## Finding the biaxial strain in the (001) plane at which Zr5HfC3N3 (Cm) reaches the wanted mean nearest-neighbour distance

This report tracks a search for the biaxial strain in the (001) plane that brings the mean nearest-neighbour distance of Zr5HfC3N3 (Cm) to 2.274 Å within 0.003 Å, using r2SCAN in VASP. Calculations can be run at -3.6, -2.4, -1.2 and 0 % and at no other settings.

At 0 %, the first run gives 2.295 Å.
So far the result is too high, and stretching a crystal usually moves its atoms apart. The search therefore moves to -1.2 %, giving 2.276 Å.
The result meets the target of 2.274 Å within tolerance, and the search is complete.